Searching among crystals of four elements for a wanted bulk modulus

Out of 12 crystals of four elements, we look for a crystal whose bulk modulus comes to 141.64 GPa, allowing 6.00 GPa. Its bulk modulus is computed candidate by candidate with LDA in VASP.

Earlier calculations give the formation energy of each candidate, and these values are listed in the table below.

```json
[
  {"candidate": "SrZr2PbO6", "structure": "Pmm2", "formation energy (eV/atom)": -3.25},
  {"candidate": "ScAlBi2O6", "structure": "R3", "formation energy (eV/atom)": -2.62},
  {"candidate": "SiGeSn2O8", "structure": "Immm", "formation energy (eV/atom)": -2.25},
  {"candidate": "NbAlPb2O6", "structure": "P4/mmm", "formation energy (eV/atom)": -2.53},
  {"candidate": "AlTlAsP", "structure": "Pmm2", "formation energy (eV/atom)": -0.16},
  {"candidate": "AlB3As2P2", "structure": "R3m", "formation energy (eV/atom)": -0.13},
  {"candidate": "Mg2HgSeS2", "structure": "Cm", "formation energy (eV/atom)": -1.01},
  {"candidate": "MgZnSi2O6", "structure": "R3", "formation energy (eV/atom)": -2.88},
  {"candidate": "YAlIn2N4", "structure": "P2/m", "formation energy (eV/atom)": -0.79},
  {"candidate": "GaIn3SbP3", "structure": "R3m", "formation energy (eV/atom)": -0.16},
  {"candidate": "In2BAsP2", "structure": "Imm2", "formation energy (eV/atom)": -0.07},
  {"candidate": "La2YAlO6", "structure": "R-3", "formation energy (eV/atom)": -3.76}
]
```

For crystals of four elements, earlier results suggest that the formation energy and the bulk modulus tend to move in opposite directions: a higher formation energy mostly comes with a lower bulk modulus. This guides the choice of candidates.

1. We start with In2BAsP2, for which the calculation gives 85.44 GPa.
2. Because the last value is too low, the next candidate should have a lower formation energy. Mg2HgSeS2, at −1.01 eV/atom, is chosen and yields 59.32 GPa.
3. The result for Mg2HgSeS2 moved away from the target, against the rule of thumb, so the formation energy is clearly not all that counts. The search continues nonetheless. Being below the target, the result points toward a lower formation energy, so we calculate ScAlBi2O6 (−2.62 eV/atom) and find 138.42 GPa.

With that, the search is over, since this crystal matches the target within the tolerance after three runs.